### Choice of the biaxial strain in the (001) plane for a given volume per atom of YRe2SiC (Cmcm)

We search for the biaxial strain in the (001) plane that brings the volume per atom of YRe2SiC (Cmcm) to 16.04 Å³ ± 0.03 Å³. All runs use PBE in VASP. The available settings are -2, -1, 0, +1 and +2 %. No other settings can be run.

The first run, at 0 %, gives 15.71 Å³. The value so far is too low. Since stretching a crystal usually gives it more volume, the next setting is +2 %. It gives 16.02 Å³. That is close enough to 16.04 Å³. No further runs are needed.